**Selecting among crystals that contain lithium by formation energy**

The runs below search 12 crystals that contain lithium for one with a formation energy of −0.697 eV/atom, within 0.090 eV/atom. Candidates are taken in turn, and each is calculated with PBE in VASP 6.6.1. For each candidate, the mean nearest-neighbour distance is already available from earlier calculations and is collected in the table that follows.

| candidate | structure | mean nearest-neighbour distance (Å) |
|---|---|---|
| CaLiAlCu | F-43m | 2.903 |
| Li2TaPO6 | R-3 | 1.802 |
| NaLiAg8Cl10 | P-1 | 2.734 |
| LiGeB4 | Pmmm | 1.992 |
| Li2NbV3O8 | R-3m | 1.974 |
| Li4SO3 | P3m1 | 1.921 |
| RbLi3O2 | P-3m1 | 2.046 |
| Li2Ti3NbO8 | R-3m | 2.018 |
| NaLi2TiCuSe4 | P-42m | 2.512 |
| LiAsO2 | R-3m | 2.209 |
| Li2SnPbI6 | P4/m | 3.222 |
| Li2BiSbO6 | R3 | 2.049 |

Among crystals that contain lithium, earlier results indicate that a larger mean nearest-neighbour distance mostly goes with a higher formation energy, so the search was steered by the mean nearest-neighbour distance of each candidate.

1. The first candidate is CaLiAlCu, which gives −0.023 eV/atom.
2. To bring the value down, the search turns to NaLi2TiCuSe4, which has a smaller mean nearest-neighbour distance of 2.512 Å. Its result is −1.047 eV/atom.
3. From a straight line through the previous two points, the target should correspond to a mean nearest-neighbour distance of about 2.646 Å. The candidate nearest to this is NaLiAg8Cl10, with 2.734 Å, which gives −0.716 eV/atom.

This crystal is the one that was looked for, and the search stopped here.